This entry looks for the biaxial strain in the (0001) plane at which ZnSnO3 (R3c) has a volume per atom of 12.10 Å³, within 0.02 Å³. The runs use PBE in the unnamed code. No setting other than 0, +1, +2 and +3 % is open for a run.

The first run, at 0 %, gives 11.71 Å³. So far the result is too low. Since stretching a crystal usually gives it more volume, the search moves to +2 %. The value there is 11.96 Å³.

A straight line through the last two runs reaches the target at about +3.1 %. The nearest available setting is +3 %. It gives 12.10 Å³. This is within the tolerance of the target. The search ends.